The aim is to find the strain along [001] under uniaxial stress at which the uniaxial stress of NbNO (P2_1/c) reaches 9.8 GPa within 1.0 GPa. Each run uses PBE in GPAW. Only the settings -3, -1.5, +1.5 and +3 % are available for calculation.

A first calculation at +1.5 % gives 5.4 GPa.

The last result was too low. The relevant physical fact is that more stretching needs more tensile stress. Accordingly, +3 % was chosen next. This run gave 10.4 GPa.

The target is met within the tolerance. The search ends with this run.

Interpolation between the runs puts exactly 9.8 GPa at about +2.82 %.